At what biaxial strain in the (0001) plane does the density of GaInP2 (P3m1) reach 4.38 g/cm³, to within 0.02 g/cm³? This question is addressed here by calculations with HSE06 in VASP 6.6.1. The set of settings at which calculations were possible is limited to -3, -1.5, 0, +1.5 and +3 %.

At 0 %, the initial run yields 4.47 g/cm³.

The value obtained so far is too high. Since stretching a crystal usually lowers its density, the next run uses +1.5 %, which gives 4.37 g/cm³.

With this result inside the tolerance, the search is complete after two runs.

An interpolation between the runs places the exact value of 4.38 g/cm³ at approximately +1.35 %.